At which strain along [0001] under uniaxial stress does the density of Zn2Hg2Te2SeS (P3m1) come to 6.870 g/cm³, within 0.009 g/cm³? This is answered by PBEsol calculations carried out in VASP. The settings available for runs are limited to -3, -1.5, 0, +1.5 and +3 %.

Starting at 0 %, the result is 6.778 g/cm³. It is known that stretching a crystal usually lowers its density. With the current value too low, -1.5 % was therefore chosen next, and 6.822 g/cm³ was obtained.

Linear estimation from the last two runs gives about -3.1 %. The run is made at -3 %, the closest available, with the result 6.864 g/cm³. The target of 6.870 g/cm³ is thus met within the tolerance, and the search is concluded after three runs.